Solution: the share of Ta replaced by V needed for a given density of TaC (rock salt)

Problem: find the share of Ta replaced by V for which the density of TaC (rock salt) is 12.639 g/cm³, within 0.400 g/cm³. Method: calculations with r2SCAN, carried out in the unnamed code. Calculations can only be carried out at the following settings: 0, 25, 50, 75 and 100 %.

A first run is made at 75 %, and it gives 8.270 g/cm³. The value is below the target. With only one run, the direction is not yet known, so we try 100 % as well and obtain 5.875 g/cm³. From a straight line through the two latest points, the target should be near 29 %. At 25 %, the nearest possible setting, we get 12.473 g/cm³. Since this value lies within the tolerance, no further run is needed.